The aim is to find the biaxial strain in the (0001) plane at which the volume per atom of YSc2Al2N5 (R3m) reaches 10.49 Å³, within 0.03 Å³. This is determined by calculations with PBEsol in VASP. The admissible settings for a run are limited to -3, -2, -1 and 0 %.

Starting at -3 %, the calculation gives 10.14 Å³.

At this stage the result was too low. It is known that stretching a crystal usually gives it more volume. Accordingly, the search moved to -1 %, where the calculated value was 10.48 Å³. As this is within the tolerance of the target value, no further runs were made. The search required two runs.